The biaxial strain in the (100) plane is sought at which the strain normal to the plane of Lu2Si2O7 (C2/m) comes to 2.424 %, to within 0.200 %. Runs use PET-MAD-S 1.6 with UPET 0.3.1. The entries for this crystal cover -3, -1.5, +1.5 and +3 % and no other settings.

First run: +1.5 %, giving -1.231 %. So far the value is too low. It is known that a crystal that is stretched in a plane usually gets thinner across it. Accordingly -3 % is tried next and yields 2.338 %. With this run the target of 2.424 % is reached within the tolerance, after two runs in all.